Target: a band gap of 2.3 eV, within 0.1 eV, among 9 crystals that contain aluminium. Each candidate is calculated in turn with r2SCAN in VASP 6.6.1.

The table below lists the formation energy of each candidate, taken from earlier calculations.

```json
[
  {"candidate": "Al4Cu4Te3SeS4 (P1)", "formation energy (eV/atom)": -0.697},
  {"candidate": "AlIn4BBi4P2 (C222)", "formation energy (eV/atom)": 0.074},
  {"candidate": "AlAgSe2 (Amm2)", "formation energy (eV/atom)": -0.588},
  {"candidate": "Al2B3P2N3 (Cm)", "formation energy (eV/atom)": -0.679},
  {"candidate": "AlCuPt2 (P4/mmm)", "formation energy (eV/atom)": -0.754},
  {"candidate": "KNaAl2Te4 (I422)", "formation energy (eV/atom)": -0.886},
  {"candidate": "Al3Ga3SbAs5 (Cm)", "formation energy (eV/atom)": -0.468},
  {"candidate": "AlCuS2 (I-42d)", "formation energy (eV/atom)": -0.986},
  {"candidate": "Al3In3Sb2AsP3 (P1)", "formation energy (eV/atom)": -0.396}
]
```

Earlier results for crystals that contain aluminium show that those with a higher formation energy mostly have a smaller band gap. This guides the choice of candidates.

A first calculation for AlAgSe2 returns 0.0 eV.

That is too low, so a crystal with a lower formation energy is next: AlCuS2, with a formation energy of −0.986 eV/atom. It gives 2.3 eV.

This is the crystal the search was looking for, so it ends here.